Calculations with HSE06 in VASP are used to find the biaxial strain in the (100) plane for which Ga2In2Sb3As (Pm) attains a band gap of 0.357 eV, to within 0.006 eV. The crystal structures had previously been relaxed with r2SCAN. The settings considered here are restricted to -3, -2, -1 and 0 %.

Starting at 0 %, the calculation gives 0.246 eV. The first calculation used the setting at one end of the range and gave a value below the target. The search was accordingly restricted to the remaining side, where -1 % yielded 0.298 eV. A linear estimate from the last two runs places the target near -2.1 %. The closest setting available is -2 %, and it yields 0.340 eV. The last step went in the right direction but not far enough, so -3 % is tried next. It gives 0.357 eV. This lies within the tolerance, and the search was concluded after four runs.